# Screening crystals of space group I-42m that contain arsenic by band gap

Which of the 10 crystals of space group I-42m that contain arsenic has a band gap of 1.36 eV, give or take 0.05 eV? I checked one candidate at a time with PBE calculations in the unnamed code. For each candidate, the volume per atom is known from previous calculations:

```
candidate  volume per atom (Å³)
GaAl3As4                  23.55
Al3InAs4                  24.82
Ga3AlAs4                  23.65
In4SbAs3                  31.22
AlIn3As4                  27.86
Ga3BAs4                   20.84
Ga3InAs4                  25.09
Ga4Sb3As                  28.32
Ga4As3P                   22.76
GaIn3As4                  28.02
```

To choose, I relied on what earlier results show for crystals of space group I-42m that contain arsenic: where the volume per atom is larger, the band gap is mostly smaller.

1. Al3InAs4 came first and gave 1.15 eV.
2. That is too low, so the next candidate needed a smaller volume per atom: GaAl3As4, with 23.55 Å³. It gave 1.34 eV.

That puts it within the tolerance, so I stopped the search with this crystal.